Searching crystals of three elements for a target formation energy

The target is a formation energy of -3.332 eV/atom, with a tolerance of 0.100 eV/atom. We compute candidates from 13 crystals of three elements one after the other, using optB88-vdW in SIESTA.

The following table gives the known mean atomic mass of each candidate:

| candidate | structure | mean atomic mass (u) |
|---|---|---|
| CdTiO3 | R-3 | 42 |
| In4As3P | Amm2 | 89 |
| WTeSe | P-6m2 | 130 |
| Ni2SnBi | P-6m2 | 111 |
| In5As3P2 | R3m | 86 |
| Al4AsN3 | Cm | 28 |
| NbMoO5 | I4mm | 38 |
| HfTaC2 | P-6m2 | 96 |
| Ga2Ge2S5 | P-3m1 | 49 |
| CoNiRu2 | Cm | 80 |
| Ni2Pd4Ge3 | Amm2 | 85 |
| Zn3CdO4 | Pm-3m | 47 |
| YVO4 | I4_1/amd | 34 |

For crystals of three elements, earlier results link a higher mean atomic mass with a higher formation energy in most cases. The next choice relies on this. The search opens with In4As3P. Its formation energy is -0.234 eV/atom. This is too high, so we take a crystal with a lower mean atomic mass next: YVO4, whose mean atomic mass is 34 u. It gives -3.387 eV/atom. The result lies within the tolerance. We take this crystal as the answer and end the search.